**Finding the thickness of a film with (110) faces at which MoSiGe (I4mm) reaches a wanted surface energy**

For MoSiGe (I4mm), we ask which thickness of a film with (110) faces gives a surface energy of 2.157 J/m², with a tolerance of 0.004 J/m², and answer it with PBEsol runs in VASP 6.6.1. Runs can be performed at 4.6, 6.9, 9.2 and 11.5 Å, but not at any intermediate setting.

We start at 9.2 Å, which gives 2.170 J/m². This is too high, and one run does not show which way to go, so we try 11.5 Å, which gives 2.189 J/m². The last step went the wrong way, so we try 4.6 Å, on the other side, which gives 2.099 J/m². The results at 4.6 Å and 9.2 Å bracket the target. At 6.9 Å, between the two, we obtain 2.159 J/m². This is within the tolerance, so the search ends here after four runs.